**A search over the pressure for a target lattice parameter a of ZnS (P6_3mc)**

Using Quantum ESPRESSO at the PBEsol level, I search for the pressure that brings the lattice parameter a of ZnS (P6_3mc) to 3.7201 Å, with a tolerance of 0.0030 Å. Only the settings 0, 1.5, 3 and 4.5 GPa could be computed, so the answer has to be chosen from among them.

I start at 3 GPa and obtain 3.7380 Å.

At this point my result was too high. It is known that pressure usually shortens the lattice parameters, so the next setting I chose was 4.5 GPa, and it yielded 3.7183 Å.

This matches the target of 3.7201 Å within the tolerance, so I stopped the search after two runs.

By interpolation between the runs, a value of exactly 3.7201 Å corresponds to roughly 4.36 GPa.